Search over biaxial strain in the (001) plane for Mg2C3 (Pnnm): the density should come to 2.277 g/cm³ within 0.004 g/cm³. Calculations: HSE06, VASP 6.6.1. Runs are limited to -3.6, -2.4, -1.2 and 0 %.

Run 1 at 0 % yields 2.246 g/cm³. So far the result is too low. Because stretching a crystal usually lowers its density, the search moves to −1.2 %. The result there is 2.277 g/cm³. This meets the target within the tolerance, and no further runs are needed.